Setting the minimum optical phonon frequency of NiB (Cmcm) by biaxial strain in the (001) plane

The aim is the biaxial strain in the (001) plane at which the minimum optical phonon frequency of NiB (Cmcm) comes to 181.23 cm⁻¹, within 0.90 cm⁻¹. The runs use PET-MAD-S 1.6 in UPET 0.3.1. Only the settings 0, +1, +2 and +3 % can be computed.

Run one, at +3 %: 170.44 cm⁻¹. The opening run, at an extreme setting, gave too low a value. That leaves settings on a single side. Next is +1 %, with a result of 181.57 cm⁻¹. The result lies close enough to 181.23 cm⁻¹, within the tolerance, and the search is complete. An interpolation between runs puts the setting for exactly 181.23 cm⁻¹ near +1.06 %.